Sought here is the biaxial strain in the (001) plane at which Cs2GeSnBr3Cl3 (Pmmm) attains a strain normal to the plane of 1.07 %, within 0.10 %, as calculated with PBEsol in GPAW 26.7.0. Calculations can only be run at -3, -1.5, +1.5 and +3 %.

The first run, at +1.5 %, gives −0.50 %.

It is known that a crystal that is stretched in a plane usually gets thinner across it. As the current value is too low, the next setting is −1.5 %, and it gives 0.54 %.

From a linear estimate through the last two runs, the target lies at about −3.0 %. The closest setting, −3 %, gives 1.13 %.

That is close enough to 1.07 %, so the search stops after three runs.